Matching a required Young's modulus within a set of crystals that contain aluminium

One candidate at a time, PET-OMat-S calculations in UPET 0.3.1 give the Young's modulus of 8 crystals that contain aluminium, until one reaches 86.2 GPa within 5.0 GPa.

Earlier calculations provide the formation energy for the candidates as follows.

| candidate | structure | formation energy (eV/atom) |
|---|---|---|
| Al3P2N | Cmc2_1 | −0.8001 |
| Sc6Al2CN | Fm-3m | −0.8673 |
| Al2TeS | R-3m | −0.2966 |
| AlGa2TlP4 | Pm | −0.2843 |
| BaAl2 | cubic Laves | −0.1988 |
| Al3CuAs2Se2 | P-4m2 | −0.5457 |
| Al4InN5 | R-3m | −0.8726 |
| SrCaAl7Ge | P4mm | −0.2408 |

The choice of candidate follows a trend from earlier results for crystals that contain aluminium: where the formation energy is higher, the Young's modulus is mostly lower. For Al4InN5, the first candidate, the result is 377.7 GPa. Since the value is above the target, a crystal with a higher formation energy is chosen next. This is SrCaAl7Ge, at −0.2408 eV/atom, and it gives 46.8 GPa. The linear estimate from the last two results is a formation energy of about −0.3160 eV/atom. The closest remaining candidate is Al2TeS, with −0.2966 eV/atom. It gives 64.4 GPa. To raise the result, the search moves to a lower formation energy, choosing Al3CuAs2Se2 (−0.5457 eV/atom). Its result is 87.0 GPa. The value meets the target 86.2 GPa within the tolerance, so this crystal is the result of the search.